# Matching a desired net spin moment per atom within a set of crystals that contain manganese

Which of 8 crystals that contain manganese has a net spin moment per atom of 2.136 μB, within 0.090 μB? We answer this by calculating candidates one by one with rSCAN in Quantum ESPRESSO. The geometries used here come from an earlier relaxation with PBEsol.

We begin from the density of states near the Fermi level of each candidate, known from earlier calculations and shown in the table below.

| candidate | structure | DOS within 0.2 eV of the Fermi level (states/eV per atom) |
|---|---|---|
| MnCo | P4/mmm | 0.79 |
| Mn2FeNi | P4/mmm | 0.58 |
| Mn3Ni2Pt3 | P4mm | 0.41 |
| MnCo | CsCl type | 0.78 |
| Ti3MnS6 | R-3 | 0.34 |
| MnFe3 | P4/mmm | 0.93 |
| Mn3Co3Ni2 | P4mm | 0.57 |
| La2MnFeO6 | R-3 | 0.21 |

Since earlier results for crystals that contain manganese show that a higher density of states near the Fermi level mostly goes with a larger net spin moment per atom, this trend serves as a guide in the search. The search opens with Mn3Ni2Pt3, whose net spin moment per atom is 1.770 μB. That falls short, so a crystal with a higher density of states near the Fermi level is next. For Mn3Co3Ni2, with a density of states near the Fermi level of 0.57 states/eV per atom, we find 2.146 μB. The result agrees with 2.136 μB within the tolerance, so this is the crystal that was sought.